It was to be determined at which biaxial strain in the (001) plane the density of Zr3HfO8 (Amm2) comes to 7.317 g/cm³ within 0.008 g/cm³. Calculations were performed with UPET at the PET-OMat-S+D3(BJ) level. Runs are available at -1.5, -1, -0.5 and 0 % only.

The first run, at 0 %, gave 7.145 g/cm³. So far the result is too low. It is known that stretching a crystal usually lowers its density. Accordingly, -0.5 % is chosen as the next setting, and 7.201 g/cm³ is obtained. Drawing a straight line through the last two points yields about -1.54 % for the target. The next run was therefore performed at -1.5 %, giving 7.314 g/cm³. This lies within the tolerance, and the search is ended.